For Zr2VRu3Si3 (Amm2), which strain along [001] under uniaxial stress brings the density to 7.679 g/cm³, give or take 0.005 g/cm³? We find out by running PBEsol in VASP. In this set of calculations, runs are possible at 0, +1.5, +3 and +4.5 % and nowhere in between.

The first run, at +4.5 %, gives 7.620 g/cm³.

The current value is too low. From physics, stretching a crystal usually lowers its density, so the search moves on to +1.5 %. The result is 7.682 g/cm³.

This lands close enough to 7.679 g/cm³, and we stop.